Finding the biaxial strain in the (010) plane at which Si3Ge (Imm2) reaches a target maximum zone-centre phonon frequency without LO shift

We sought the biaxial strain in the (010) plane at which the maximum zone-centre phonon frequency without LO shift of Si3Ge (Imm2) reaches 515 cm⁻¹, within 1 cm⁻¹, using Tersoff calculations in LAMMPS. Within this study, runs can be made at 0, +0.5, +1 and +1.5 % and at no other setting.

The first run, at 0 %, gives 523 cm⁻¹. +1 % was tried next, because the first run, made at the end of the range of settings, gave a value that was too high and left candidates on one side only. It gave 517 cm⁻¹. From a straight line through the two most recent points, the target lies at roughly +1.33 %. At +1.5 %, the closest setting available, we obtain 514 cm⁻¹. No further settings were tried, as this value falls within the tolerance. The search thus required three runs.